Calculations with MACE-MPA-0 in MACE 0.3.16 were performed for one candidate at a time, to identify which of 10 crystals of four elements has a Young's modulus of 189 GPa within 9 GPa. The table below lists the volume per atom of each candidate as known from earlier calculations.

```json
[
  {"candidate": "Al4Ga4As5N3 (Pm)", "volume per atom (Å³)": 18.111},
  {"candidate": "Li2NiAuO4 (I-4m2)", "volume per atom (Å³)": 9.860},
  {"candidate": "HfAl2SnO6 (P4/mmm)", "volume per atom (Å³)": 10.362},
  {"candidate": "Eu3Zn6AsP5 (P31m)", "volume per atom (Å³)": 20.202},
  {"candidate": "MgCdGe2O6 (R3)", "volume per atom (Å³)": 10.903},
  {"candidate": "BaSrZr2O6 (Amm2)", "volume per atom (Å³)": 15.126},
  {"candidate": "LaTa2AlO8 (C2)", "volume per atom (Å³)": 13.549},
  {"candidate": "ZrTaCo4Si4 (C2/m)", "volume per atom (Å³)": 12.973},
  {"candidate": "Sr2NbAgO6 (Fm-3m)", "volume per atom (Å³)": 14.140},
  {"candidate": "Mg2ZnBeTe4 (R3m)", "volume per atom (Å³)": 30.269}
]
```

The choice of candidates relied on earlier results for crystals of four elements, in which the Young's modulus is mostly lower where the volume per atom is larger.

First, Mg2ZnBeTe4 was calculated. The result is 47 GPa. The value lies below the target. Eu3Zn6AsP5, whose volume per atom is smaller at 20.202 Å³, was calculated next and gives 90 GPa. The result is too low. The next candidate, ZrTaCo4Si4, has a smaller volume per atom (12.973 Å³) and gives 287 GPa. Linear estimate: a volume per atom of about 16.569 Å³. Nearest remaining candidate: BaSrZr2O6, with 15.126 Å³. Result: 193 GPa. This crystal is the one sought, and the search ends after four runs.